Matching a chosen density of states near the Fermi level within crystals that contain zirconium

Aim: find among 14 crystals that contain zirconium one whose density of states near the Fermi level is 0.64 states/eV per atom, within 0.02 states/eV per atom. Candidates are run one by one with PBE in GPAW 26.7.0. These runs used structures relaxed previously with LDA. For guidance, the known mean atomic mass of each candidate:

```
candidate,structure,mean atomic mass (u)
ZrZnIr4,F-43m,154.25
ZrRu2MoN2,P4mm,69.55
ZrTiSiGe,Pm,59.95
ZrVSi2,Pmn2_1,49.58
Mg3Zr3Tl2,Amm2,94.42
ZrTa2Fe,P4/mmm,127.24
ZrTiN,Pmn2_1,51.03
ZrNbC,P2/m,65.38
Zr3Ag3Sn2,P4mm,104.34
ZrTi3Si4,Pmm2,43.40
ZrV2W3,Cmmm,124.10
Zr2NiPtSi4,Pm,68.57
ZrHfNi2Si4,Pm,62.43
Zr2HfTiSi4,Pmm2,65.14
```

The choice is steered by earlier results for crystals that contain zirconium, in which mean atomic mass and density of states near the Fermi level mostly rise together, a higher mean atomic mass going with a higher density of states near the Fermi level. Starting with ZrRu2MoN2: 0.78 states/eV per atom. Since that is too high, ZrVSi2 is run next for its lower mean atomic mass (49.58 u). It gives 0.64 states/eV per atom. That is the one. Two runs in all.